This entry determines, by PBE calculations in VASP 6.6.1, the pressure at which Sn3N4 (Fd-3m) attains a change in volume per atom of -4.647 % within 0.200 %. For this question I am restricted to runs at 3, 6, 9 and 12 GPa.

A first calculation at 3 GPa yields -1.714 %. I began at an extreme setting, and the value came out too high. That leaves the settings on a single side, and of these I take 9 GPa next. The result is -4.689 %.

The result falls inside the tolerance, and I stop the search at this point. Exactly -4.647 % would, by interpolation between the runs, lie at about 8.92 GPa.